Search over biaxial strain in the (0001) plane for ZrTiS4 (P-3m1). Goal: maximum zone-centre phonon frequency without LO shift 373.63 cm⁻¹ ± 2.00 cm⁻¹. Each run uses PBE+D3(BJ) in GPAW. The available settings are limited to -2.4, -1.2, 0, +1.2 and +2.4 %.

The first run, at 0 %, gives 367.85 cm⁻¹.

Since the value is too low and a single run gives no direction, the next run is at −2.4 %. Result: 387.09 cm⁻¹.

From a straight line through the two latest results, the target is expected near −0.7 %. At −1.2 %, the nearest setting available, the result is 377.99 cm⁻¹.

Result: no suitable setting. The target, 373.63 cm⁻¹, is bracketed by −1.2 % and 0 %, which are adjacent among the available settings. Neither is within tolerance. The nearest value, 377.99 cm⁻¹, comes from −1.2 %. Interpolating linearly gives about −0.7 %.

Complete run log, in sequence:

\begin{tabular}{lr}
\hline
strain (\%) & max. phonon at Γ, no LO shift (cm⁻¹) \\
\hline
0 & 367.85 \\
-2.4 & 387.09 \\
-1.2 & 377.99 \\
\hline
\end{tabular}